Our question is which of 12 crystals of space group F-43m that contain oxygen has a density equal to 5.378 g/cm³, within a tolerance of 0.200 g/cm³. We answer it by calculating one candidate at a time, with SevenNet-0 in SevenNet.

The following table lists the known mean atomic mass of each crystal.

| candidate | mean atomic mass (u) |
|---|---|
| KEuHfNbO6 | 55.84 |
| KSrHfBiO6 | 61.02 |
| CuSO4 | 26.60 |
| ZnIn4HgO8 | 60.95 |
| BaSrHfTiO6 | 54.73 |
| NaLaHfSnO6 | 55.51 |
| TiSiO4 | 23.32 |
| BaCaMgTeO6 | 42.53 |
| KSrTiBiO6 | 47.96 |
| CaMgRh4O8 | 43.14 |
| KSrZrBiO6 | 52.29 |
| BaNaTiBiO6 | 51.32 |

Within crystals of space group F-43m that contain oxygen, earlier results show that the density is mostly higher when the mean atomic mass is higher. This observation guides the choice that follows. For the first run we choose CuSO4, and obtain 2.213 g/cm³. Because this is too low, the next run is for KSrTiBiO6, a crystal with a higher mean atomic mass (47.96 u). It yields 5.813 g/cm³. A straight line through the last two results places the target at a mean atomic mass of about 45.38 u. Of the remaining candidates, CaMgRh4O8 comes nearest, with 43.14 u, and it gives 5.815 g/cm³. Against our expectation, CaMgRh4O8 takes us further from the target. Evidently the mean atomic mass does not determine the result on its own. We are above the target, so we look for a lower mean atomic mass. The choice falls on BaCaMgTeO6, with 42.53 u, which gives 5.365 g/cm³. This crystal meets the target within the tolerance, which concludes the search.